The question is at which share of Ga replaced by In the lattice parameter a of GaAlN2 (P3m1) reaches 3.307 Å, within 0.008 Å. I answered it with r2SCAN calculations in the unnamed code. The settings available to me are 0, 33.3, 66.7 and 100 %, and nothing in between.

I started at 66.7 %. That gives 3.258 Å.

That lies below the target. A second run at 100 % was needed to find the direction. It gives 3.308 Å.

This is close enough to 3.307 Å. The search ends after two runs.